We want the minimum direct gap of ZnS (wurtzite) to come to 2.48 eV, within 0.01 eV, and ask which biaxial strain in the (11-20) plane achieves this. The answer comes from PBEsol calculations in SIESTA. The choice is restricted to -3, -1.5, 0, +1.5 and +3 %, since these are the only settings at which a run can be made.

We begin at -1.5 % and obtain 2.45 eV. Too low, then. One point says nothing about direction, so we add a run at 0 % and obtain 2.39 eV. The result moved the wrong way, so the next run is at -3 %, in the opposite direction. It gives 2.48 eV. This is within the tolerance, and the search ends here after three runs.

The following table summarizes each run described so far, keeping the order in which they were made.

\begin{tabular}{lr}
\hline
strain (\%) & minimum direct gap (eV) \\
\hline
-1.5 & 2.45 \\
0 & 2.39 \\
-3 & 2.48 \\
\hline
\end{tabular}